The question is at which strain along [010] under uniaxial stress the density of AlGaSbP (Pmm2) reaches 4.30 g/cm³, within 0.01 g/cm³. Calculations with PBEsol in Quantum ESPRESSO answer it. Calculations are available only at -3.6, -2.4, -1.2 and 0 %.

At 0 %, the first run yields 4.27 g/cm³. The result is too low, and because stretching a crystal usually lowers its density, the search moves to -2.4 %, where the value is 4.32 g/cm³.

Drawn through the last two runs, a straight line meets the target at about -1.4 %. The next run is at -1.2 %, the nearest setting, and gives 4.29 g/cm³. The result meets the target of 4.30 g/cm³ within the tolerance, so the search stops here.